Which of 14 crystals of three elements has a band gap of 1.500 eV, within 0.300 eV? The candidates were calculated one at a time with G0W0@PBEsol in VASP to answer this. Each structure entered these calculations after a prior relaxation with PBEsol. The following table gives the known mean atomic mass of each candidate.

| candidate | mean atomic mass (u) |
|---|---|
| YClO (P4/nmm) | 46.79 |
| BaSiO3 (Amm2) | 42.68 |
| ScAl3O6 (R3) | 22.19 |
| Si2Ge3Sn (I-4m2) | 65.46 |
| CaSO4 (F-43m) | 22.69 |
| LaOF (R-3m) | 57.97 |
| ScAlN2 (Pmn2_1) | 24.99 |
| Sr3MgO4 (Pm-3m) | 43.90 |
| ScAuO2 (P6_3/mmc) | 68.48 |
| CaY2Te4 (P2/m) | 104.04 |
| KLaTe2 (R-3m) | 108.30 |
| Zr3HfO8 (I-42m) | 48.35 |
| CaTiO3 (cubic perovskite) | 27.19 |
| KNbO3 (Amm2) | 36.00 |

For crystals of three elements, previous results indicate that the band gap is mostly smaller when the mean atomic mass is higher, and the search made use of this.

The first calculation, for CaTiO3, gives a band gap of 3.521 eV. The value is too high, which points to a crystal with a higher mean atomic mass, and Zr3HfO8, whose mean atomic mass is 48.35 u, yields 5.803 eV. With Zr3HfO8, the value moves away from the target rather than toward it, so the mean atomic mass cannot be the whole story. The search therefore continues. Since the result lies above the target, the next candidate has a higher mean atomic mass. It is CaY2Te4, at 104.04 u, and it gives 1.381 eV. This is the crystal that was sought, and the search ends here.